Goal: a maximum zone-centre phonon frequency without LO shift of 649.59 cm⁻¹, within 20.00 cm⁻¹. Candidates: 13 crystals of space group P-6m2. Method: SevenNet-0 in SevenNet 0.13.0, one candidate per run.

Earlier calculations provide the volume per atom. The table shows it for each candidate.

<table>
<tr><th>candidate</th><th>volume per atom (Å³)</th></tr>
<tr><td>AlCu4Si</td><td>12.5</td></tr>
<tr><td>VWC2</td><td>9.9</td></tr>
<tr><td>YAlNi4</td><td>14.2</td></tr>
<tr><td>Co4GeAs</td><td>11.7</td></tr>
<tr><td>Gd2GaAu2P</td><td>21.5</td></tr>
<tr><td>In2CuSnO6</td><td>13.0</td></tr>
<tr><td>NbPt6Mo</td><td>15.9</td></tr>
<tr><td>W3Mo2C5</td><td>10.5</td></tr>
<tr><td>InCu2Sb</td><td>19.3</td></tr>
<tr><td>Sc2AlGaO6</td><td>11.0</td></tr>
<tr><td>Na6BiSb</td><td>30.9</td></tr>
<tr><td>Zr4ZnGeC2</td><td>17.1</td></tr>
<tr><td>AlGaIn2S6</td><td>21.6</td></tr>
</table>

Earlier results for crystals of space group P-6m2 help here. In these, the maximum zone-centre phonon frequency without LO shift is mostly lower when the volume per atom is larger. First candidate: Sc2AlGaO6. Result: 744.43 cm⁻¹. This is too high, so we need a larger volume per atom. In2CuSnO6 has 13.0 Å³. Its result is 636.24 cm⁻¹. So this is the crystal we wanted. It meets 649.59 cm⁻¹.